Target ionisation energy within films that contain gallium

The question is which of 10 films that contain gallium reaches an ionisation energy of 6.70 eV, within 0.06 eV. Candidates are calculated one after another using PBE0@PBE in GPAW. Geometries come from an earlier relaxation with PBEsol.

Known band gap of the candidates, taken from earlier calculations:

| candidate | crystal structure | film | band gap (eV) |
|---|---|---|---|
| Al3GaO6(11-20) | R-3 | 4.8 Å | 5.43 |
| AlGa2N3(11-20) | P3m1 | 4.7 Å | 3.30 |
| Li2Ga2S3O(11-20) | – | 8 Å, O at the surface | 4.16 |
| Ga3In2As5(100) | C2 | 18.5 Å | 2.01 |
| Al2GaIn3N6(010) | Cm | 10.0 Å | 2.48 |
| GaInN2(010) | Cm | 8.4 Å | 2.41 |
| AlGa2As3(010) | Imm2 | 18.1 Å | 2.18 |
| Al2GaAs3(11-20) | P3m1 | 8.0 Å | 2.37 |
| AlGa2AsP2(010) | Cm | 3.9 Å | 3.32 |
| Ba3GaN3(0001) | P6_3/m | 11.4 Å | 2.21 |

For films that contain gallium, earlier calculations found a higher ionisation energy mostly where the band gap is larger. The next candidate is picked on that basis.

A first calculation for Al2GaIn3N6(010) gives 6.41 eV. That is below the target, so the next candidate should have a larger band gap: AlGa2N3(11-20), whose band gap is 3.30 eV. It gives 6.72 eV. This is the crystal sought, and the search ends.